Task: find which of 12 arsenic-doped crystals has a change in volume per atom of -0.4 %, within 0.1 %. Change in volume per atom calculated one candidate at a time with PBEsol in CP2K. Distance to the site's neighbours for each candidate, from earlier calculations:

| candidate | crystal structure | defect | mean distance to neighbours (Å) |
|---|---|---|---|
| InSb | zinc blende | As-doped, cell of 32 atoms | 2.70 |
| PbS2 | I4/mcm | As-doped, cell of 24 atoms | 2.27 |
| LaSn3 | Cu3Au type | As-doped, cell of 32 atoms | 3.35 |
| Ge | Ia-3 | As-doped, cell of 32 atoms | 2.56 |
| Bi | R-3m | As-doped, cell of 32 atoms | 3.17 |
| InCdSbTe | R3m | As-doped, cell of 28 atoms | 2.67 |
| Si2Ge3Sn | P3m1 | As-doped, cell of 24 atoms | 2.51 |
| SrLi2HfGe2 | P-62m | As-doped, cell of 36 atoms | 2.62 |
| Hf2Ge | I4/mcm | As-doped, cell of 24 atoms | 2.79 |
| Si7Ge | P-42m | As-doped, −2.25% biaxial strain in the (001) plane, cell of 32 atoms | 2.41 |
| Se | C2 | As-doped, +2% biaxial strain in the (11-20) plane, cell of 24 atoms | 2.56 |
| VAg3Te4 | P-43m | As-doped, cell of 32 atoms | 2.49 |

The choice of candidates relies on earlier results for arsenic-doped crystals, in which a larger distance to the site's neighbours has mostly come with a smaller change in volume per atom.

As-doped Si2Ge3Sn first. Result 0.4 %. Above target. The next candidate, As-doped Hf2Ge, has a larger distance to the site's neighbours of 2.79 Å and returns -0.3 %. This crystal fits. No further candidates checked.